At which share of In replaced by Ga does the mean nearest-neighbour distance of In5Sb3P2 (Imm2) come to 2.64 Å, within 0.01 Å? To answer this, PET-MAD-S 1.6 calculations are run in UPET 0.3.1 at several settings. No run can be made at settings other than 0, 20, 60, 80 and 100 %.

A first run is made at 80 %. It gives 2.48 Å.
That is lower than needed. To find out which way to go, a second run is made at 20 %, with the result 2.59 Å.
The direction was right, and the next run goes further along it, to 0 %. The result there is 2.64 Å.
This value matches 2.64 Å within the tolerance, which ends the search.

Each run mentioned above is summarised in the table that follows, in the order it was made.

| share replaced (%) | mean nearest-neighbour distance (Å) |
|---|---|
| 80 | 2.48 |
| 20 | 2.59 |
| 0 | 2.64 |